In this section I look for the pressure that brings the density of ZrB2 (P6/mmm) to 6.48 g/cm³, within 0.01 g/cm³, with calculations done in SIESTA at the LDA level. Only the settings 0, 2.5, 5, 7.5 and 10 GPa were available for the runs.

The first run, at 10 GPa, gives 6.54 g/cm³. It is known that pressure raises the density. As the current value was too high, this pointed towards 5 GPa, and that run returned 6.42 g/cm³. Drawing a straight line through the last two results, the target would be reached at about 7.5 GPa. The closest setting available is 7.5 GPa, and it gives 6.48 g/cm³. This meets the target of 6.48 g/cm³ within the tolerance, which brought the search to an end.

The table below lists all of the runs described above, in the order in which they were carried out.

```
pressure (GPa)  density (g/cm³)
10                         6.54
5                          6.42
7.5                        6.48
```